At what biaxial strain in the (110) plane does Ga2BiAs (P-4m2) reach a density of 6.339 g/cm³, within 0.008 g/cm³? I addressed this with a series of PBE calculations in GPAW 26.7.0. Calculations can be carried out only at the following settings: -2.25, -1.5, -0.75 and 0 %.

I began at 0 % and obtained 6.182 g/cm³.
Given that stretching a crystal usually lowers its density, and that the value so far was too low, the appropriate next setting was -1.5 %. At this setting I found 6.286 g/cm³.
A straight line through the last two runs reaches the target at about -2.26 %. The nearest available setting is -2.25 %, which gave 6.340 g/cm³.
With this value inside the tolerance, I stopped the search after three runs in total.